Determination of the biaxial strain in the (001) plane that gives BaSrHf2O6 (P4/mmm) a specified volume per atom

The aim is to determine at which biaxial strain in the (001) plane the volume per atom of BaSrHf2O6 (P4/mmm) reaches 13.843 Å³, within 0.070 Å³. This is addressed with calculations at the PET-MAD-S 1.6+D3(BJ) level in UPET. Calculations are available only at -3, -1.5, 0, +1.5 and +3 %.

The first run, at 0 %, gives 14.135 Å³. So far the result is too high. It is known that stretching a crystal usually gives it more volume. The search therefore moves to -3 %, and the result there is 13.481 Å³. The last two results, joined by a straight line, point to about -1.3 %. The nearest available setting is used, at -1.5 %, and gives 13.800 Å³. The value is thus close enough to the target of 13.843 Å³, and the search concludes.

The following table gives all runs in the order in which they were made.

| strain (%) | volume per atom (Å³) |
|---|---|
| 0 | 14.135 |
| -3 | 13.481 |
| -1.5 | 13.800 |